The target was a transverse strain of 0.131 %, within 0.030 %, for Ta2Nb4CN2 (C2), to be reached by choosing the strain along [001] under uniaxial stress. The calculations were done with PBE in VASP 6.6.1. Only -1, -0.5, +0.5 and +1 % were available as settings for the runs.

A first run was made at +0.5 %, giving −0.141 %. The last value was too low. The next setting, −0.5 %, was taken from the side indicated by the fact that a crystal that is stretched in one direction usually shrinks across it, and the run gave 0.144 %. Since this lay within the tolerance, the search was complete.